I looked for the biaxial strain in the (0001) plane that gives MgZnO2 (R-3m) a band gap of 2.771 eV, allowing 0.008 eV either way. The calculations use LDA in CP2K 2026.2. The available runs cover -2.4, -1.6, -0.8 and 0 % and nothing in between.

Starting at 0 %, I obtain 2.603 eV. My first run used a setting at one end of the available range, and the value came out too low. That left only the settings on one side. I ran −0.8 % next, and it gave 2.661 eV.

From a straight line through the last two runs I expect the target near −2.32 %, so I go to −2.4 %, the closest available. The result is 2.766 eV. That is within the tolerance, so I ended the search here after three runs.